**Identifying a crystal with the target effective electron mass among crystals of space group R3m**

Among 8 crystals of space group R3m, we look for one with an effective electron mass of 0.378 mₑ within 0.010 mₑ, calculating candidates one at a time with r2SCAN+rVV10 in the unnamed code. Previously calculated minimum direct gaps of the candidates are given in the table below.

```
candidate,minimum direct gap (eV)
Al3GaInAs5,1.0
Al3GaInP5,1.7
Al3GaInSb5,0.5
Be4CdSe2S3,2.5
Y3GaInN5,1.9
AlGaSbAs,0.9
Si6PbC7,1.1
SiPbTeC,0.7
```

Among crystals of space group R3m, a larger minimum direct gap has mostly gone with a larger effective electron mass in earlier results. The choice is guided by this.

1. First, SiPbTeC is calculated, giving 0.277 mₑ.
2. Too low. The next candidate has a larger minimum direct gap: Si6PbC7, at 1.1 eV, gives 0.381 mₑ.

This is the crystal sought, and the search ends.